The task is to find the biaxial strain in the (001) plane at which B4PN3 (Cm) has a minimum direct gap of 1.58 eV, to within 0.02 eV, using calculations with PBEsol in Quantum ESPRESSO. You are limited to the settings -1.5, -0.75, 0, +0.75 and +1.5 %, and no runs can be made at values in between.

At +0.75 %, where we start, the calculation gives 1.93 eV. Because the result is too high and a single run says nothing about the direction, we add a run at 0 %. The result is 1.84 eV. The linear estimate based on the last two runs is about -2.17 %. Since -1.5 % is the nearest setting we have, we run there and find 1.58 eV. Since the value now falls within the tolerance, no further runs are needed, and the search finishes after three runs.